We search 10 crystals of space group C2 for a band gap of 3.357 eV, allowing 0.100 eV. One candidate at a time is calculated with PBE in Quantum ESPRESSO 7.5. From earlier calculations, the candidates have the following mean nearest-neighbour distances:

```
candidate    mean nearest-neighbour distance (Å)
Au4BrN3Cl2                                  2.16
AlGaN2O8                                    1.46
Mg2WMoO8                                    1.86
TiGe2O6                                     1.77
Si3CO8                                      1.53
YSc2Al2GaN6                                 2.10
Hf2GeO6                                     1.84
SiGe3S8                                     2.20
ScInGe2O7                                   1.83
Li4ZrPbO6                                   2.09
```

Earlier results hold a useful trend for crystals of space group C2. Their band gaps mostly fall as their mean nearest-neighbour distances rise, so a larger mean nearest-neighbour distance points to a smaller band gap, and this guides the choice.

The first candidate is TiGe2O6, with a band gap of 4.039 eV. The result is too high. With a larger mean nearest-neighbour distance of 1.86 Å, Mg2WMoO8 is next and gives 3.356 eV. That meets the tolerance. The search ends here after two runs.